At which biaxial strain in the (001) plane does the density of VFeSb (half-Heusler) reach 8.180 g/cm³, within 0.010 g/cm³? This is answered here by calculations with PBEsol in Quantum ESPRESSO 7.5. For this question, results exist at -2.4, -1.6, -0.8 and 0 % only.

The search starts at -2.4 %, and the value there is 8.345 g/cm³. Because stretching a crystal usually lowers its density, a result that is too high tells us which side to search on. The next run uses -1.6 % and gives 8.263 g/cm³. A linear estimate from the last two results puts the target near -0.79 %. We run the closest available setting, -0.8 %, and obtain 8.181 g/cm³. Since this lies within the tolerance, the search is finished.